# A screen of films with (11-20) faces for a chosen surface energy

The task is to find, among 14 films with (11-20) faces, a crystal whose surface energy is 0.75 J/m², within 0.07 J/m². Each candidate is calculated in turn with MACE-MPA-0 as implemented in MACE 0.3.16. Earlier calculations provide the mean nearest-neighbour distance for every candidate. These values are collected below.

\begin{tabular}{lrrr}
\hline
candidate & crystal structure & film & mean nearest-neighbour distance (Å) \\
\hline
InAu2SnSb2(11-20) & R3m & 4.8 Å & 2.81 \\
Al3GaInAs5(11-20) & R3m & 4.1 Å & 2.46 \\
Li2TaSbO6(11-20) & R-3 & 5.2 Å & 1.93 \\
Al2AsP(11-20) & R3m & 15.8 Å & 2.38 \\
Ga2GeTe(11-20) & R3m & 6.2 Å & 2.53 \\
VCoNiSi3(11-20) & R3m & 7.6 Å & 2.30 \\
Y2O3(11-20) & P-3m1 & 5.5 Å & 2.21 \\
TiCrC2(11-20) & R-3m & 5.9 Å & 1.97 \\
SnPbTeSe(11-20) & R3m & 8.9 Å & 2.88 \\
MgCdSeS(11-20) & P3m1 & 16.7 Å & 2.51 \\
GaP(11-20) & wurtzite & 7.8 Å & 2.34 \\
AlCo2Si2(11-20) & P-3m1 & 5.8 Å & 2.28 \\
Nb3VN4(11-20) & P-6m2 & 7.3 Å & 2.08 \\
TiO(11-20) & WC type & 7.0 Å & 2.06 \\
\hline
\end{tabular}

For films with (11-20) faces, earlier results indicate that the surface energy is mostly lower when the mean nearest-neighbour distance is larger. The search makes use of this. For AlCo2Si2(11-20), the first candidate, the surface energy comes out as 1.58 J/m². This is too high, so a crystal with a larger mean nearest-neighbour distance comes next: Ga2GeTe(11-20), whose mean nearest-neighbour distance is 2.53 Å. It gives 0.43 J/m². The last two results define a straight line that reaches the target at a mean nearest-neighbour distance of about 2.46 Å. The nearest candidate still available is Al3GaInAs5(11-20), with 2.46 Å, and its result is 0.52 J/m². A straight line through the last two results puts the target at a mean nearest-neighbour distance of about 2.28 Å. Of the crystals left, VCoNiSi3(11-20) comes nearest, with 2.30 Å, and gives 1.69 J/m². From the last two results, a linear estimate suggests a mean nearest-neighbour distance of about 2.43 Å. We therefore calculate Al2AsP(11-20), whose mean nearest-neighbour distance of 2.38 Å is the closest left, and obtain 0.71 J/m². No further crystals need to be examined, since this one meets the target within the tolerance.